# Finding the biaxial strain in the (001) plane that gives MgZn3O4 (Pmm2) a chosen minimum optical phonon frequency

This search looks for the biaxial strain in the (001) plane that gives MgZn3O4 (Pmm2) a minimum optical phonon frequency of 100 cm⁻¹. The tolerance is 1 cm⁻¹. Each run uses PBE in VASP. Only -1.5, -0.75, 0, +0.75 and +1.5 % can be used. Other settings are not available for runs.

The opening run uses 0 %. It yields 95 cm⁻¹.

Too low so far. To find the direction, the next run is at +0.75 %. The result is 101 cm⁻¹.

That is close enough to 100 cm⁻¹. No further runs are needed.

Between the runs, interpolation places exactly 100 cm⁻¹ at roughly +0.625 %.